The question was at which pressure the density of Al2AsP (R3m) comes to 3.236 g/cm³, within 0.010 g/cm³. We answered it with LDA calculations in GPAW 26.7.0. Only the settings 0, 1.5, 3 and 6 GPa can be computed.

The initial run at 0 GPa resulted in 3.130 g/cm³.

So far the result is too low. It is known that pressure raises the density. The search therefore moves to 1.5 GPa. There the value is 3.186 g/cm³.

A linear estimate from the last two runs places the target near 2.8 GPa. We used the nearest available setting, 3 GPa, and obtained 3.238 g/cm³.

This meets the tolerance. In total, the search required three runs.